We want the maximum zone-centre phonon frequency without LO shift of CrCuS2 (R3m) to come to 386.12 cm⁻¹, give or take 0.80 cm⁻¹, and we look for the biaxial strain in the (0001) plane that does this. Each run is a PET-OMat-S calculation in UPET. We can only run the calculation at the following settings: 0, +1, +2 and +3 %.

The starting run at 0 % comes out at 395.30 cm⁻¹. With the first run at one end of the range giving too high a value, the search can only continue toward the other end. The next step is +1 %, which yields 390.83 cm⁻¹.

A linear estimate from the last two runs puts the target near +2.1 %. We run at +2 %, the closest available setting, and get 385.76 cm⁻¹. This meets the target: at +2 % the result is 385.76 cm⁻¹, within range of 386.12 cm⁻¹, after three runs.